The aim is to find, among 13 crystals of four elements, a crystal with a Young's modulus of 64.42 GPa within 9.00 GPa. Candidates are calculated one after another with SevenNet-l3i5 in SevenNet.

Earlier calculations give the volume per atom for every candidate, as shown in the table.

| candidate | structure | volume per atom (Å³) |
|---|---|---|
| Nb3AlPtMo3 | R3 | 16.607 |
| CsAlSiO4 | Pnc2 | 17.128 |
| Ca4TeCI2 | C2/m | 30.412 |
| Mg4TiSiO8 | P3m1 | 11.210 |
| TaWCN | Pmm2 | 10.697 |
| Ba2GaSbO6 | P4/mmm | 13.857 |
| La2TiFeO6 | P4/mmm | 12.510 |
| ZnSiSbP | I2_12_12_1 | 23.209 |
| Sc2Al2InN5 | C2/m | 10.700 |
| NaYGe2O6 | P4/mmm | 10.756 |
| MgZn2Cd2Te5 | Imm2 | 33.204 |
| NaLiAl2S4 | P3m1 | 22.337 |
| BaSrTi2S6 | P4/mmm | 22.337 |

Earlier results indicate that, for crystals of four elements, the Young's modulus is mostly lower where the volume per atom is larger. The choice of candidates follows this pattern. We start with TaWCN, which gives 372.57 GPa. The result lies above the target. The next candidate therefore has a larger volume per atom: MgZn2Cd2Te5, at 33.204 Å³, which gives 38.70 GPa. Next comes Ca4TeCI2, whose volume per atom of 30.412 Å³ is closest to the linear estimate of 31.470 Å³. Its result is 33.02 GPa. Contrary to the rule of thumb, Ca4TeCI2 took the value further from the target. The volume per atom is clearly not all that counts, and the search continues. To bring the value up, the search moves to a smaller volume per atom. With 23.209 Å³, ZnSiSbP is chosen, and it gives 70.09 GPa. That matches the target of 64.42 GPa, so this is the crystal that was sought.